Finding a crystal with a given density among crystals of two elements

Task: among 14 crystals of two elements, find one whose density is 9.864 g/cm³, within 0.300 g/cm³. Candidates are computed one after another. We use PBEsol in VASP 6.6.1.

The following table shows the mean atomic mass for each candidate. These values are known in advance.

```
candidate	structure	mean atomic mass (u)
ZnF2	P4_2/mnm	34.5
RuMo	Amm2	98.5
InCu2	C2/m	80.6
Co3Pd2	R-3m	77.9
GaHg3	I4/mmm	167.9
CuSe	P4_2/mmc	71.3
W5Se8	C2/m	119.3
Co6Pd	C2/m	65.7
Os2Si3	Pbcn	92.9
Ti3Ru5	Im-3m	81.1
TiV	Pmmn	49.4
MgZn2	Cmcm	51.7
SiC	P6_3mc	20.0
Nb2Hg	P6_3/mmc	128.8
```

We limit the rule to crystals of two elements. For these, earlier results show that a higher mean atomic mass mostly means a higher density. The next candidate is chosen accordingly.

The first candidate is ZnF2. Its density comes out as 4.907 g/cm³.

This is too low. So a crystal with a higher mean atomic mass comes next. That is RuMo, with a mean atomic mass of 98.5 u. It gives 11.340 g/cm³.

Draw a straight line through the last two points. It meets the target near a mean atomic mass of 83.8 u. Ti3Ru5 is closest, at 81.1 u, and yields 9.611 g/cm³.

That is the crystal we wanted. The search took three runs.